For LiF (rock salt), the pressure is varied until the minimum direct gap comes to 11.57 eV, within 0.04 eV. The calculations use HSE06@PBE in GPAW 26.7.0. Structure relaxation was done separately, with PBEsol, before these calculations. The available settings are 0, 1.5, 3, 4.5 and 6 GPa, and runs at any other setting are not possible.

Starting at 0 GPa gives 11.37 eV. Because the first run sat at the edge of the range and its value was too low, the search can only move in one direction. 3 GPa is next and yields 11.74 eV. A linear estimate from the last two runs puts the target near 1.6 GPa. The next run is at 1.5 GPa, the closest setting available, and gives 11.55 eV. That meets the target of 11.57 eV. Search complete.

The following table gives all runs in the order in which they were carried out.

| pressure (GPa) | minimum direct gap (eV) |
|---|---|
| 0 | 11.37 |
| 3 | 11.74 |
| 1.5 | 11.55 |